Which of 12 crystals that contain chlorine has a maximum zone-centre phonon frequency without LO shift of 500.96 cm⁻¹, within 30.00 cm⁻¹? Candidates are calculated one by one with PBEsol in VASP 6.6.1.

Mean nearest-neighbour distance of the candidates, from earlier calculations:

\begin{tabular}{lrr}
\hline
candidate & structure & mean nearest-neighbour distance (Å) \\
\hline
K2AgCl3 & P-3m1 & 2.9259 \\
AgCl & CsCl type & 2.8832 \\
CaBrCl & Cmmm & 2.7681 \\
Cs2WCl6 & Fm-3m & 2.6366 \\
CsClO3 & R3m & 1.8426 \\
CsClO4 & P4\_2/nmc & 1.7567 \\
LiCuCl2 & P4/mmm & 2.7369 \\
CsClO3 & Pnma & 1.8229 \\
KAg2Cl3 & Immm & 2.6998 \\
Cs2LiGaCl6 & Fm-3m & 2.6411 \\
NaCdCl3 & cubic perovskite & 2.7800 \\
CsGeBrCl2 & P4/mmm & 2.8525 \\
\hline
\end{tabular}

The choice follows a trend seen before in crystals that contain chlorine. A larger mean nearest-neighbour distance there mostly means a lower maximum zone-centre phonon frequency without LO shift.

Run 1, AgCl: 76.54 cm⁻¹.

Result too low. Next candidate Cs2WCl6, mean nearest-neighbour distance 2.6366 Å, smaller than before. Result 341.31 cm⁻¹.

This lies below the target. A crystal with a smaller mean nearest-neighbour distance is tried next: CsClO3 (R3m), at 1.8426 Å. The result is 899.34 cm⁻¹.

Search closed without a match. From the results so far and the selection rule, the wanted crystal should have a mean nearest-neighbour distance between 1.8426 Å and 2.6366 Å, but none of the untried candidates falls in that range. Closest result: 341.31 cm⁻¹ for Cs2WCl6.